This section searches 11 crystals that contain selenium for a minimum direct gap of 2.250 eV, with a tolerance of 0.080 eV. The minimum direct gap of each candidate is computed in turn with Quantum ESPRESSO at the PBE level. Before the calculations, the structures were relaxed using PBEsol. Each candidate is listed below with its known mean atomic mass.

```
candidate,structure,mean atomic mass (u)
Pb2SeS,C2/m,131
NaBiTeSe,R3m,110
MgCdSeS,Pmm2,62
Pb2SeS,R-3m,131
Ta2Te2Se9,Fdd2,102
Ge2Bi2Te4Se,Cm,128
Pb5Te4Se,I4/mmm,163
ZnBeSe2,P3m1,58
BaSeO3,P2_1/m,53
Mg5Te3Se2,I-4m2,66
Hg4Pb4SeS7,Cm,121
```

Earlier results for crystals that contain selenium show that those with a higher mean atomic mass mostly have a smaller minimum direct gap. This was used to guide the choice.

1. For the first candidate, Mg5Te3Se2, the result is 2.089 eV.
2. The value is under the target. Next is MgCdSeS, whose mean atomic mass is lower, at 62 u. The result is 1.688 eV.
3. The result for MgCdSeS moved away from the target, against the rule of thumb. The mean atomic mass therefore does not determine the result alone. Since the value is too low, the next candidate should have a lower mean atomic mass. BaSeO3 (53 u) is chosen and gives 3.851 eV.
4. A straight line through the last two results puts the target at a mean atomic mass of about 60 u. Of the crystals left, ZnBeSe2 comes nearest, at 58 u, and gives 2.301 eV.

With this result the search is complete: this crystal is the one required.